The aim of this part was to find the biaxial strain in the (001) plane at which the in-plane stress of MoSiGe (I4mm) reached 12.340 GPa, within 1.000 GPa. To answer this, calculations were run with PBEsol in GPAW 26.7.0. The only settings at which runs could be carried out were -3, -1.5, +1.5 and +3 %.

I started at -1.5 %, which gave -7.146 GPa. At this point the value was too low. From physics, more stretching needs more tensile stress. Following this, +3 % was run next and gave 11.888 GPa. This met the target of 12.340 GPa within the tolerance, so the search was complete.